**Locating the share of Ga replaced by Hg that sets the maximum gap near the Fermi level of Ga2O3 (C2/m)**

Calculations with PBEsol in VASP 6.6.1 were used to find the share of Ga replaced by Hg at which Ga2O3 (C2/m) has a maximum gap near the Fermi level of 1.513 eV, within 0.060 eV. Calculations are available only at 0, 8.33, 12.5 and 25 %.

The first run, at 25 %, gave 0.967 eV. Starting at the limit of the range, the first run gave too low a value. The remaining settings all lie on one side of it. Of these, 12.5 % comes next. Its run gives 1.327 eV. From the last two runs, a linear estimate puts the target at about 6.0 %. The run at the nearest setting, 8.33 %, yielded 1.500 eV. This lies within the tolerance of the target value. No further runs are needed.